The search seeks, among 8 crystals of space group Cmcm, one with a band gap of 3.30 eV to within 0.10 eV, calculating each candidate in turn with HSE06@PBE in GPAW. The crystal structures were relaxed beforehand with r2SCAN. The mean atomic mass of each candidate is already known:

| candidate | mean atomic mass (u) |
|---|---|
| CaZrO3 | 35.9 |
| CsAuO | 115.3 |
| Al2O3 | 20.4 |
| MgHf2O5 | 57.7 |
| CaSeO4 | 30.5 |
| CaSO4 | 22.7 |
| NaNbO3 | 32.8 |
| La3TaO7 | 64.5 |

In earlier results for crystals of space group Cmcm, those with a higher mean atomic mass mostly showed a smaller band gap. Candidates are chosen with this in mind. CaSO4 is taken first and gives 8.11 eV. To lower the result, CsAuO, with a higher mean atomic mass of 115.3 u, is calculated next: 2.49 eV. Too low, so the search turns to a lower mean atomic mass, choosing La3TaO7 (64.5 u), which gives 5.37 eV. No untried candidate has a mean atomic mass between 64.5 u and 115.3 u, the interval in which the sought crystal is expected to lie according to the results so far and the rule guiding the search. The search therefore closed with CsAuO as the closest case, at 2.49 eV.